A crystal among crystals that contain antimony with the target minimum direct gap

To find which of 13 crystals that contain antimony has a minimum direct gap within 0.1 eV of 3.1 eV, I calculated the candidates in turn with HSE06@PBE, using GPAW. All structures had been relaxed with PBEsol first, and I used them as they were.

The table below gives the mean atomic mass of each candidate, known before the search.

```
candidate                mean atomic mass (u)
BaSrSb4O12 (P2/m)                       50.22
BiSbSe3 (Pnma)                         113.53
OsSbS (P2_1/c)                         114.68
Al2SbP (P-4m2)                          51.67
LiZn3SbO6 (R-3c)                        38.26
B6Sb (R-3m)                             26.66
AuSbO2 (P3m1)                           87.68
Cd2Sb2O7 (Fd-3m)                        52.76
CsKAgSbCl6 (P4/nmm)                     61.43
LaCd2SbO6 (R-3)                         58.15
Cs4NaLiSb2Cl12 (I4/mmm)                 61.52
Al2Ga2SbAs3 (P-4m2)                     67.49
LiSbF6 (R-3)                            30.34
```

The choice was guided by earlier results on crystals that contain antimony: those with a higher mean atomic mass mostly have a smaller minimum direct gap.

1. I began with Al2Ga2SbAs3 and found a minimum direct gap of 1.4 eV.
2. As the last result was too low, the search moved to a lower mean atomic mass and took LiZn3SbO6 (38.26 u), giving 3.3 eV.
3. The last two points, on a straight line, suggest a mean atomic mass of about 41.34 u. Among those left, BaSrSb4O12 is nearest with 50.22 u. It came out at 4.7 eV.
4. This didn't follow the rule: BaSrSb4O12 took me further from the target. Evidently mean atomic mass doesn't decide everything, so I continued. Since the value exceeds the target, we pick Cs4NaLiSb2Cl12, with a higher mean atomic mass of 61.52 u. Its result is 1.8 eV.
5. Following a straight line through the last two results, the target lies at a mean atomic mass of about 56.45 u. The nearest crystal left is LaCd2SbO6 (58.15 u), and its result was 3.5 eV.
6. The result exceeded the target, and a candidate with a higher mean atomic mass was chosen, CsKAgSbCl6 at 61.43 u. This gave 3.1 eV.

So this is the crystal I was looking for, and I stopped after six runs.